Which of 11 crystals of space group P3m1 has a Young's modulus of 60.2 GPa, within 1.0 GPa? We compute the Young's modulus one candidate at a time with GFN1-xTB in tblite. Each candidate's volume per atom, from earlier calculations:

```
candidate    volume per atom (Å³)
Si2SnC5                     10.65
AlGa2P3                     22.11
Al3Ga3SbAs5                 23.57
GaIn2AsP2                   25.08
Al6SbP5                     21.96
GaAl3As4                    22.23
Al2Ga4As3P3                 22.63
WMoSe3S                     18.73
Ge7Pb                       26.18
Ga3InAsN3                   16.37
AlIn3P3N                    22.90
```

Following earlier results for crystals of space group P3m1, in which a larger volume per atom mostly came with a lower Young's modulus, the choice is made accordingly.

We start with AlIn3P3N, which gives 63.8 GPa. Above the target, hence Al3Ga3SbAs5 next, whose volume per atom of 23.57 Å³ is larger. Result: 62.0 GPa. Too high. Next is GaIn2AsP2, with the larger volume per atom of 25.08 Å³, giving 60.5 GPa. The result is within tolerance, so this is the crystal sought, and the search ends after three runs.